For 12 crystals of space group I-42d, the question is which one has a minimum direct gap of 1.4 eV, give or take 0.1 eV. The minimum direct gap of each candidate is calculated in turn with HSEsol in VASP 6.6.1. All structures were first relaxed with PBE, and these relaxed structures were used here.

Already available for all candidates is the mean atomic mass, given in this table.

| candidate | mean atomic mass (u) |
|---|---|
| GeSe2 | 77 |
| LiInTe2 | 94 |
| GaCuS2 | 49 |
| ZnGeP2 | 50 |
| AlCuS2 | 39 |
| ZnSiP2 | 39 |
| AlCuTe2 | 86 |
| InCuSe2 | 84 |
| AgInTe2 | 119 |
| GaCuSe2 | 73 |
| InCuTe2 | 108 |
| ZnSnP2 | 62 |

For crystals of space group I-42d, earlier results suggest that the minimum direct gap is mostly smaller where the mean atomic mass is higher. Candidates are chosen with this in mind.

For ZnGeP2, the first candidate, the result is 2.0 eV. Since the value is above the target, a candidate with a higher mean atomic mass is chosen: GaCuSe2, at 73 u. Its result is 1.0 eV. Following a straight line through the previous two results, a mean atomic mass of about 64 u should hit the target. The candidate nearest to that is ZnSnP2 (62 u), giving 1.4 eV. With this result, the search has found its crystal.